The biaxial strain in the (010) plane at which the volume per atom of VS (Pnma) attains 12.90 Å³, within 0.02 Å³, was located by means of PBEsol calculations in VASP 6.6.1. Runs are available at -2.4, -1.6, -0.8 and 0 % and at no other settings.

At 0 %, the initial run gave a value of 13.01 Å³. The current result was too high, and given that stretching a crystal usually gives it more volume, the appropriate next setting was -1.6 %. This run returned 12.78 Å³.

A straight line through the last two points reaches the target at about -0.77 %. The nearest available setting is -0.8 %, which gave 12.89 Å³. With this value inside the tolerance, the search was concluded.